# A hunt through crystals that contain antimony for a given density

Among 10 crystals that contain antimony, we seek one whose density is 6.797 g/cm³, within 0.100 g/cm³. Calculations with PBEsol in GPAW check the candidates one at a time. The table below gives the mean atomic mass of each candidate, which is known in advance.

| candidate | structure | mean atomic mass (u) |
|---|---|---|
| MgSb2O6 | P-42_1m | 40.4 |
| Al6Sb3As2P | Cm | 59.0 |
| Tl3SbS3 | R3m | 118.7 |
| AlIn5Sb6 | P3m1 | 111.0 |
| TiCdSb2S6 | R3 | 59.6 |
| Ca6Sb3Br2Cl | P31m | 66.8 |
| Ge2BiSbTe5 | P1 | 123.8 |
| Cu4SbAs | P4mm | 75.1 |
| Al3In3Sb2As2P2 | Cm | 73.4 |
| Al2GaSbAs2 | I-4m2 | 65.9 |

Earlier results give a useful hint, at least for crystals that contain antimony. The mean atomic masses and densities mostly move together. So a candidate with a higher mean atomic mass likely has a higher density.

1. First up is AlIn5Sb6, with a density of 5.519 g/cm³.
2. Too low. Ge2BiSbTe5 has a higher mean atomic mass, namely 123.8 u, so it comes next. It gives 6.755 g/cm³.

That matches the target of 6.797 g/cm³. The search ends here, after two runs.